We want to find the share of Sb replaced by P that brings the lattice parameter a of AlGa5Sb6 (Cm) to 22.138 Å, with a tolerance of 0.100 Å, using PET-MAD-S 1.6 calculations in UPET. Runs are available only at 0, 16.7, 50, 83.3 and 100 %, and no intermediate settings may be used.

The first run, at 0 %, gives 22.578 Å. With the first setting taken from one end of the range, the value it gives is too high, and so the search can only continue in one direction. Moving on to 16.7 %, we obtain 22.163 Å. The result lies within the tolerance, and the search for 22.138 Å is complete after two runs.